## InSe (single layer): determination of the biaxial strain in its plane required for a specified mean nearest-neighbour distance

At what biaxial strain in its plane does InSe (single layer) have a mean nearest-neighbour distance of 2.687 Å, within 0.001 Å? This is determined by calculation, using PBE in VASP 6.6.1. Runs are limited to -0.5, 0, +0.5 and +1 %, and no intermediate settings are available.

We began at 0 %, which gives 2.682 Å. The result stands too low, and stretching a crystal usually moves its atoms apart. On that basis +0.5 % is chosen next and gives 2.687 Å. This meets the target of 2.687 Å within tolerance. The search is complete after two runs.